Adjusting the biaxial strain in the (0001) plane to reach a required volume per atom of VAl3O6 (R3)

For VAl3O6 (R3), the biaxial strain in the (0001) plane is sought at which the volume per atom comes to 9.09 Å³ (within 0.02 Å³). Calculations with PBE in Quantum ESPRESSO were used for this. The available settings are limited to -3, -2, -1 and 0 %.

The initial run was done at 0 % and yields 9.21 Å³.

The value so far is too high. Since stretching a crystal usually gives it more volume, the next run uses -1 %, which gives 9.08 Å³. This falls within the tolerance, so the search is complete after two runs.